Task: among 12 crystals that contain palladium, identify one whose Young's modulus is 144 GPa to within 5 GPa. The Young's modulus is obtained with SevenNet-l3i5 calculations in SevenNet 0.13.0, one crystal at a time. The following table lists the formation energy for each candidate, taken from earlier calculations.

```
candidate	structure	formation energy (eV/atom)
Ni3Pd	Pmmn	0.01
CuPd2Sn3	R-3c	-0.35
AgAu2Pd	P-6m2	-0.06
GdPdRuSi2	I-4m2	-0.88
FeCoNiPd	Pmmm	0.00
Ni2PdPtGe4	Pm	-0.40
Zr3Al3Ag2Pd	P-62m	-0.48
Co2Ni2Pd	R-3m	0.10
In2Pd3PCl	R3m	-0.49
Pd4SiGe3	Pm	-0.48
MnCoNiPd	Pmmm	-0.02
Zr3Al3PdRh2	P-62m	-0.84
```

For crystals that contain palladium, earlier results show the Young's modulus is mostly higher where the formation energy is higher. That points the way.

The first candidate is GdPdRuSi2. Its Young's modulus comes out at 121 GPa. Since the value falls short of the target, we choose a higher formation energy: Zr3Al3PdRh2 (−0.84 eV/atom), which gives 66 GPa. For Zr3Al3PdRh2 the value moved the wrong way, so the formation energy is clearly not the only factor. The search carries on. Since the value falls short of the target, we choose a higher formation energy: CuPd2Sn3 (−0.35 eV/atom), which gives 40 GPa. Against expectation, CuPd2Sn3 moved away from the target. The formation energy is therefore not decisive on its own. The search continues. Since the value falls short of the target, we choose a higher formation energy: Co2Ni2Pd (0.10 eV/atom), which gives 213 GPa. A straight line through the last two results puts the target at a formation energy of about −0.08 eV/atom. Of those left, AgAu2Pd is nearest (−0.06 eV/atom) and gives 82 GPa. The linear estimate for the formation energy is about 0.02 eV/atom. The nearest candidate left is Ni3Pd (0.01 eV/atom), giving 146 GPa. That is close enough to the target, so this crystal is the answer.